I sought the share of Y replaced by Al at which the volume per atom of Y3Sc4N7 (C2/m) reaches 10.01 Å³ within 0.10 Å³, using PET-OMAD-S calculations in UPET 0.3.1. Calculations can be carried out only at the following settings: 0, 33.3, 66.7 and 100 %.

My first run used 33.3 % and gave a value of 11.72 Å³. With the result above the target and no direction yet known, I tried 100 % next, which gave 9.97 Å³. This is close enough to 10.01 Å³ to fall within the tolerance, so no further runs were needed. Between the computed settings, 10.01 Å³ would be reached exactly at approximately 98.5 %.